At what strain along [001] under uniaxial stress is the volume per atom of Tl2BiSb (P4/mmm) equal to 28.47 Å³, within 0.02 Å³? LDA calculations in CP2K 2026.2 give the answer. Runs are possible only at the following settings: -2, -1, 0, +1 and +2 %.

Starting at +2 % gives 28.83 Å³. 0 % comes next, because stretching a crystal usually gives it more volume and the value so far is too high. It gives 28.66 Å³. By a straight line through the last two points, the target lies at about -2.2 %. -2 % is the nearest setting and gives 28.46 Å³. This meets the target of 28.47 Å³ within the tolerance, and the search ends after three runs.

For reference, the runs above are listed here in the order they were done.

| strain (%) | volume per atom (Å³) |
|---|---|
| 2 | 28.83 |
| 0 | 28.66 |
| -2 | 28.46 |